This search looks for the pressure that brings the change in volume per atom of MgZnO2 (P3m1) to -4.3 % within 0.3 %. All runs use PBE+D3 in SIESTA 5.4.2. Only the settings 2.5, 5, 7.5 and 10 GPa were available for the runs.

Starting at 2.5 GPa, the calculation gives -2.0 %. A value above the target came from the very first run, which used an extreme setting. Only the settings on the opposite side are left, and 7.5 GPa is tried next, giving -5.2 %. A straight line through the last two runs reaches the target at about 6.1 GPa. The nearest available setting is 5 GPa, which gives -3.7 %. Between 5 GPa and 7.5 GPa, two neighbouring settings, the result passes through -4.3 %, but neither one lies within the tolerance. The nearest result is -3.7 % for 5 GPa. A straight line between them would reach the target at roughly 6.0 GPa.